Question for this entry: which of the 12 single layers reaches an electron affinity of 2.6 eV (within 0.1 eV)? Each candidate gets its own PW91 calculation in GPAW. The structures are not relaxed at this level. I took them from a PBEsol relaxation done beforehand. I collected the band gap of the candidates from earlier calculations:

| candidate | band gap (eV) |
|---|---|
| TaReSe2S2 | 1.264 |
| GaS | 2.560 |
| Zr2Se3S | 0.867 |
| KBiCl4 | 2.693 |
| CaMg2Cl6 | 5.592 |
| GeSnO4 | 2.945 |
| GeSnBi4S8 | 0.610 |
| SnO | 3.069 |
| InI | 2.084 |
| Hf4TeSe3S4 | 0.374 |
| GeSnSeO3 | 2.024 |
| Bi2Sb2TeSe5 | 0.710 |

From what I have seen before for single layers, the electron affinity tends to fall as the band gap rises. I pick candidates on that basis. Candidate 1 is GeSnSeO3. Result: 4.7 eV. The result is above the target, so I picked CaMg2Cl6, with a larger band gap of 5.592 eV. Result: 2.7 eV. This is within tolerance, so the search ends here after two runs.